We search 10 scandium-doped crystals that contain oxygen for one with a change in volume per atom of -2.8 %, within 0.2 %. One candidate at a time is calculated with PBEsol in the unnamed plane-wave code.

The following table gives the distance to the site's neighbours of the candidates, taken from earlier calculations.

| candidate | crystal structure | defect | mean distance to neighbours (Å) |
|---|---|---|---|
| CaMoO4 | I4_1/a | Sc-doped, cell of 48 atoms | 2.257 |
| Sr3V2O8 | R-3m | Sc-doped, cell of 52 atoms | 2.193 |
| SrO2 | Cmcm | Sc-doped, cell of 48 atoms | 2.291 |
| LiNbO3 | R3c | Sc-doped, cell of 40 atoms | 2.120 |
| BaTiO3 | P4mm | Sc-doped, cell of 40 atoms | 2.093 |
| Ba2NbFeO6 | P4/mmm | Sc-doped, cell of 30 atoms | 2.696 |
| CaWO4 | I4_1/a | Sc-doped, cell of 48 atoms | 2.252 |
| V3CrO8 | Cmmm | Sc-doped, cell of 24 atoms | 2.066 |
| CaHgSO | P6_3mc | Sc-doped, +1.6% biaxial strain in the (0001) plane, cell of 32 atoms | 2.032 |
| Ba2LaNbO6 | C2/m | Sc-doped, cell of 40 atoms | 2.157 |

Earlier results for scandium-doped crystals that contain oxygen show that those with a larger distance to the site's neighbours mostly have a smaller change in volume per atom. This rule guides the choice of the next candidate. First, Sc-doped Sr3V2O8 is calculated. The result is a change in volume per atom of -1.2 %. This is too high, so the next candidate should have a larger distance to the site's neighbours. We take Sc-doped CaMoO4, whose distance to the site's neighbours is 2.257 Å. It gives -2.7 %. The value is within the tolerance. This crystal is therefore the one sought, and the search ends after two runs.